Using PET-OMat-S+D3(BJ) in UPET 0.3.1, I went through 9 crystals that contain lithium one at a time to find one with a density of 5.059 g/cm³, allowing 0.100 g/cm³. Here is the mean atomic mass for each candidate, which was known beforehand.

```
candidate	structure	mean atomic mass (u)
Li2ZrN2	P-3m1	26.62
Li2Sc2TeSe3	R3m	58.54
Li2TiPbO4	I-4m2	41.62
Li2MnF6	P4_2/mnm	20.31
LiGeBSe4	I-4	58.04
LiInTe2	I-42d	94.24
Li2O	antifluorite	9.96
Li2TaNbO6	I4mm	38.37
LiO	P6_3/mmc	11.47
```

In earlier results for crystals that contain lithium, the density was mostly higher when the mean atomic mass was higher, which I used to pick the next candidate.

I started with Li2ZrN2, which gave 4.495 g/cm³.

The result was below the target, so the next candidate needed a higher mean atomic mass. I chose Li2TaNbO6 (38.37 u), which gave 5.030 g/cm³.

The answer was Li2TaNbO6, at 5.030 g/cm³ against a target of 5.059 g/cm³, found after two runs.